**Finding the share of In replaced by Ga that gives AlIn3O6 (R3) its wanted formation energy**

For AlIn3O6 (R3), we search for the share of In replaced by Ga that yields a formation energy of −2.28 eV/atom within 0.01 eV/atom, running LDA calculations in VASP. We restrict the runs to 0, 33.3, 66.7 and 100 %, and no intermediate settings are computed.

The search starts at 33.3 %, where the result is −2.37 eV/atom.

We need a second point to find the direction, as the result is too low. At 66.7 %, the calculation yields −2.45 eV/atom.

The last step goes the wrong way, so the next run lies on the other side, at 0 %, and gives −2.28 eV/atom.

The value now falls within the tolerance, which ends the search after three runs.

The runs discussed above appear in order in the following table.

\begin{tabular}{lr}
\hline
share replaced (\%) & formation energy (eV/atom) \\
\hline
33.3 & -2.37 \\
66.7 & -2.45 \\
0 & -2.28 \\
\hline
\end{tabular}